Out of 12 crystals that contain silicon, we want the one with a band gap of 4.19 eV, within 0.20 eV. Candidates are calculated in turn with RPBE, using SIESTA. Before these calculations, the structures had been relaxed with PBEsol. Here is the mean atomic mass of every candidate, which we know beforehand.

| candidate | structure | mean atomic mass (u) |
|---|---|---|
| MgZn3Si2Sn2O12 | R3 | 35 |
| CdCu2SiSe4 | I-4 | 73 |
| WMoSi4 | C2/m | 65 |
| Zr2SiGeO8 | I-4 | 34 |
| Si2GeO6 | C222 | 25 |
| Si11Ge | Cm | 32 |
| Ni2PtIrSi4 | Pm | 77 |
| TiSi3O8 | P3m1 | 22 |
| ZrTaV2Si4 | Pmmm | 61 |
| ZrHf2NbSi4 | Pmm2 | 82 |
| MnFe2Si | Heusler | 49 |
| Sr2Si | Pnma | 68 |

Earlier results for crystals that contain silicon show that those with a higher mean atomic mass mostly have a smaller band gap. We use this to choose the next candidate.

Starting with CdCu2SiSe4, we get 0.77 eV.

Below the target, so a lower mean atomic mass is next: Zr2SiGeO8 with 34 u. Result: 4.10 eV.

So this crystal is the one we were looking for.